To find the biaxial strain in the (0001) plane at which Zr3Si3N8 (R3) attains a density of 4.96 g/cm³, within 0.02 g/cm³, we performed a series of PET-OMAD-S calculations with UPET 0.3.1. Since runs are possible only at -2.4, -1.2, 0, +1.2 and +2.4 %, the answer is restricted to these values.

We began at -1.2 %, where the calculation yields 4.87 g/cm³. It is known that stretching a crystal usually lowers its density. As the current result was too low, this pointed to -2.4 % as the next setting, and the run there gave 4.95 g/cm³. This is close enough to the target of 4.96 g/cm³ to fall within the tolerance, which ended the search.